At which biaxial strain in the (001) plane does the mean nearest-neighbour distance of SrCaTi2O6 (P4mm) reach 2.0305 Å, within 0.0050 Å? Answered by PBE calculations in VASP. Choice of setting is restricted to -3, -1.5, 0, +1.5 and +3 %.

Beginning at +3 %: 2.0779 Å.
So far the value is too high. It is known that stretching a crystal usually moves its atoms apart, so the next run uses +1.5 % and gives 2.0559 Å.
A straight line through the last two runs reaches the target near −0.2 %. The nearest available setting is 0 %, which gives 2.0307 Å.
That meets the target of 2.0305 Å within tolerance after three runs. Search complete.